The question for SnO2 (rutile) is this: at which biaxial strain in the (100) plane does its density come to 7.30 g/cm³, within 0.01 g/cm³? Calculations with r2SCAN0 in the unnamed code will tell us. In answering this, we are restricted to the settings at which a run can be made, namely -3.6, -2.4, -1.2 and 0 %.

The first run, at 0 %, gives 7.08 g/cm³. We know that stretching a crystal usually lowers its density. With the current value too low, this points us toward −2.4 %, and the run there gives 7.21 g/cm³. A linear estimate from the last two runs places the target near −4.1 %. The nearest setting we can use is −3.6 %, and there the calculation gives 7.29 g/cm³. That falls within the tolerance, so no further runs are needed, and the search is complete after three runs.